Biaxial strain in the (001) plane as a control on the minimum optical phonon frequency of CoNiSi4 (P4/mmm)

The aim is to find the biaxial strain in the (001) plane at which CoNiSi4 (P4/mmm) attains a minimum optical phonon frequency of 195 cm⁻¹, to within 1 cm⁻¹. Calculations with PBEsol in VASP 6.6.1 provide the answer. Runs are available at -2, -1, 0, +1 and +2 % and at no other settings.

The first run, at -1 %, gives 191 cm⁻¹.

The first value is too low, but the way up is not yet clear. A run at +1 % gives 177 cm⁻¹.

Drawing a straight line through the two latest results puts the target near -1.6 %. At -2 %, the closest setting on offer, the result is 197 cm⁻¹.

The neighbouring settings -2 % and -1 % give results on either side of 195 cm⁻¹, but neither falls within the tolerance. The closer of the two is -2 %, with 197 cm⁻¹. A straight line between the two results reaches the target at about -1.7 %.